For Zr3Au (Pm-3n), the biaxial strain in the (110) plane giving a volume per atom of 20.60 Å³, within 0.04 Å³, was sought. The runs used PBE in the unnamed plane-wave code. Runs were available for -2, -1, 0, +1 and +2 %, and only for these.

The run at 0 % came first and yielded 21.06 Å³.

It is known that stretching a crystal usually gives it more volume. With the value too high, -2 % was chosen next and gave 20.62 Å³.

This lay close enough to 20.60 Å³, and the search was ended after two runs.